The aim was to find the pressure at which the band gap of Zr3PbO4F6 (Fm-3m) reached 3.90 eV, within 0.02 eV. Each run was an HSE06@PBE calculation in GPAW 26.7.0. All crystal structures came from an earlier relaxation with PBEsol. Runs were possible only at 0, 4, 8, 12 and 16 GPa.

The search began at 0 GPa, which gave 4.25 eV. Starting from an extreme setting gave a value that was too high. With every remaining setting on one side, 4 GPa was tried next, and the result was 4.15 eV. Continuing the same way, the next run was made at 8 GPa, giving 4.06 eV. A straight line through the last two runs reached the target at about 15.1 GPa. The nearest available setting was 16 GPa, which gave 3.86 eV. With the target between the values at 8 GPa and 16 GPa, the next setting was 12 GPa, which gave 3.95 eV. The search closed with no setting inside the tolerance. The results for 12 GPa and 16 GPa, two neighbouring settings, lay on either side of 3.90 eV. Of these, 16 GPa was closer, giving 3.86 eV. A linear estimate put the target at roughly 14.2 GPa.

Every run mentioned above appears in the table below, in the order it was made.

| pressure (GPa) | band gap (eV) |
|---|---|
| 0 | 4.25 |
| 4 | 4.15 |
| 8 | 4.06 |
| 16 | 3.86 |
| 12 | 3.95 |